Choosing the strain along [110] under uniaxial stress for a target transverse strain in W7Mo (P-4m2)

We want to know at what strain along [110] under uniaxial stress the transverse strain of W7Mo (P-4m2) comes to 1.00 %, give or take 0.10 %. To find out, we run r2SCAN in VASP 6.6.1. Calculations are limited to this set: -3, -1.5, +1.5 and +3 %.

We start at -1.5 % and get 0.51 %.

A value that is too low has to be corrected, and because a crystal that is stretched in one direction usually shrinks across it, the correction means going to -3 %. That run gives 1.04 %.

This is within the tolerance of the target, so the search stops here.

For the record, interpolation between runs gives about -2.89 % for exactly 1.00 %.